**Finding a crystal with a chosen band gap among crystals that contain gallium**

We look for a crystal among 12 crystals that contain gallium whose band gap is 2.01 eV, to within 0.10 eV. Each candidate is calculated in turn with r2SCAN+D3(BJ), using the unnamed plane-wave code. The crystal structures used here had been relaxed beforehand with PBE. To guide the choice, the table below gives the known mean atomic mass of every candidate.

```
candidate   structure  mean atomic mass (u)
Ga4SbAsP2         R3m                  67.2
AlGa2N3            R3                  34.7
Ga3InBi4           Cm                 145.0
Ga4SbAs2P          Cm                  72.7
Ga3InAs4           Cm                  78.0
Ga3InP4            Cm                  56.0
ScAlGa2N4          Pm                  33.4
Sc2Ta2GaAs       F222                  99.4
GaIn2N3            Cm                  56.9
YAlGa2N4           Pm                  38.9
Ga3InN4            Cm                  47.5
ScGaN2             C2                  35.7
```

Earlier results for crystals that contain gallium show that those with a higher mean atomic mass mostly have a smaller band gap. This guides the choice of the next candidate.

The first candidate is Sc2Ta2GaAs, and its band gap comes out as 0.00 eV.

To bring the value up, we go to a lower mean atomic mass. The candidate YAlGa2N4, at 38.9 u, gives 2.05 eV.

The search is complete after two runs, with this crystal as the result.